**Going through crystals that contain gallium to match an effective electron mass**

The goal is to find, among 11 crystals that contain gallium, one with an effective electron mass of 0.44 mₑ to within 0.01 mₑ. We compute the effective electron mass candidate by candidate, using TASK in GPAW. Just so it's clear where the structures come from, they had been relaxed with r2SCAN beforehand, not with the method used for these values. Here is the band gap for every candidate, taken from earlier calculations:

```
candidate    structure  band gap (eV)
Al2GaInSb4       P-4m2           1.21
GaAgSiSe4          I-4           2.88
LiGaSe2          I-42d           3.64
GaCuSiSe4          I-4           2.37
GaAl3N4          P-4m2           4.54
GaN           wurtzite           3.09
NaGa2CuTe4       I-42m           0.60
GaBN2            P-4m2           4.19
Li2Ga2Se3S          C2           3.85
GaAuHg2Se3S         Cm           0.50
Ga2CdSnAs4       I-42m           0.71
```

Here is what guides the choice: among crystals that contain gallium, a larger band gap mostly goes with a larger effective electron mass, going by earlier results.

Our first calculation is for NaGa2CuTe4, which comes to 0.13 mₑ. Below the target. Next is LiGaSe2, whose band gap is larger at 3.64 eV, giving 0.44 mₑ. That matches 0.44 mₑ, so the search ends here after two runs.